Question: at which biaxial strain in the (001) plane does the density of Fe2Ni4PdPt (Pmmm) reach 11.217 g/cm³, within 0.008 g/cm³? Calculations with EAM in LAMMPS answer it. Runs are possible only at -2, -1, 0, +1 and +2 %.

The first run, at 0 %, gives 11.298 g/cm³. Because stretching a crystal usually lowers its density, a value that is too high calls for a step toward +2 %. That run yields 11.198 g/cm³. The target lies between the results at 0 % and +2 %, so the next run uses +1 %, between the two. It gives 11.239 g/cm³. +1 % and +2 % sit next to each other in the list of settings. Their results enclose 11.217 g/cm³, but each misses it by more than the tolerance. The search stops here with +2 % as the closest, at 11.198 g/cm³. A straight line between the two points crosses the target near +1.5 %.